Calculations with r2SCAN in the unnamed code are used, one candidate at a time, to find which of 11 crystals of space group I4_1md that contain sulfur reaches a band gap of 2.47 eV, allowing 0.10 eV.

Already known for all of them, the mean atomic mass is shown in the following table.

| candidate | mean atomic mass (u) |
|---|---|
| LuCuSeS | 87 |
| LuAgSeS | 98 |
| In2S3 | 65 |
| Ga2TeS2 | 66 |
| Al2S3 | 30 |
| In2TeS2 | 84 |
| Ga2S3 | 47 |
| LuAuSeS | 121 |
| VGeS4 | 42 |
| NaLuSeS | 77 |
| Al2TeS2 | 49 |

For crystals of space group I4_1md that contain sulfur, earlier calculations indicate that where the mean atomic mass is higher, the band gap is mostly smaller. This trend steers the search.

First to be calculated is In2TeS2, which comes out at 1.99 eV. As the result is too low, the search moves to a lower mean atomic mass and takes NaLuSeS (77 u), which comes out at 2.32 eV. A linear estimate through the previous two points places the target at a mean atomic mass near 74 u. Of the untried candidates, Ga2TeS2 with 66 u lies closest and comes out at 2.49 eV. With this the result falls inside the tolerance, which identifies the crystal that was looked for.